This study searches for the biaxial strain in the (0001) plane that brings the mean nearest-neighbour distance of BaMg2P2 (P-3m1) to 2.7320 Å, to within 0.0005 Å, using PET-OMat-S+D3(BJ) calculations in UPET 0.3.1. Only the settings 0, +0.75, +1.5 and +2.25 % were available for the runs.

Starting from 0 %, the first result is 2.7364 Å. The opening run sat at one end of the available settings, and the value it produced was too high. The remaining candidates all lie on one side, so +1.5 % comes next. Its result is 2.7310 Å. As the target lies between the results for 0 % and +1.5 %, we choose +0.75 %, in between, and obtain 2.7337 Å. Both neighbouring settings, +0.75 % and +1.5 %, miss the tolerance, although the target of 2.7320 Å lies between their results. The search therefore reports +1.5 % as the closest, with 2.7310 Å. Interpolating linearly between the two results gives an estimate of about +1.22 %.